## Finding a crystal with a given linear thermal expansion coefficient at 300 K among crystals of space group Pm

Aim: among 10 crystals of space group Pm, find one with a linear thermal expansion coefficient at 300 K of 19.0 ×10⁻⁶/K, within 0.6 ×10⁻⁶/K. Candidates are calculated one by one with PET-OMAD-S in UPET 0.3.1.

Candidates and their shear modulus from prior calculations:

```
candidate   shear modulus (GPa)
Al3InP4                   37.60
Ba3SrBr2N2                20.38
BaSr3Br2N2                25.66
Sr3CaBr2N2                31.39
Al3GaSb4                  26.46
Al3InN4                   93.22
Al3InAs4                  32.30
SrCa3Br2N2                35.70
GaAl3N4                  109.65
GaAl3As4                  35.36
```

The choice of candidate relies on earlier results for crystals of space group Pm, in which a higher shear modulus mostly came with a smaller linear thermal expansion coefficient at 300 K.

Starting with SrCa3Br2N2, the linear thermal expansion coefficient at 300 K comes out as 16.9 ×10⁻⁶/K.

Since the value is below the target, Al3GaSb4 follows, with its lower shear modulus of 26.46 GPa. It gives 4.1 ×10⁻⁶/K.

Al3GaSb4 does not follow the rule of thumb: its result is further from the target. Other factors besides the shear modulus play a part. A lower shear modulus should raise the result. Candidate Ba3SrBr2N2 (20.38 GPa) gives 18.5 ×10⁻⁶/K.

With 18.5 ×10⁻⁶/K, Ba3SrBr2N2 meets the target. Runs made: three runs.